At which thickness of a film with (110) faces does the mean nearest-neighbour distance of ZnO (P4_2/mnm) come to 1.9385 Å, to within 0.0020 Å? This question is addressed through MACE-MPA-0 calculations carried out in MACE 0.3.16. It should be noted that results can be obtained only at 5.9, 9.8, 13.7 and 17.6 Å.

The initial run was made at 17.6 Å and produced 1.9539 Å.

The first run used the setting at one end of the range, and its value came out too high. That leaves only the settings on one side, so 13.7 Å is tried next. It gives 1.9487 Å.

The last step went in the right direction but not far enough, so the next run was made further on, at 5.9 Å. It gave 1.9122 Å.

Since the target falls between the values obtained at 5.9 Å and 13.7 Å, an intermediate setting, 9.8 Å, was chosen next. The result was 1.9384 Å.

The tolerance is met, and the search is accordingly closed.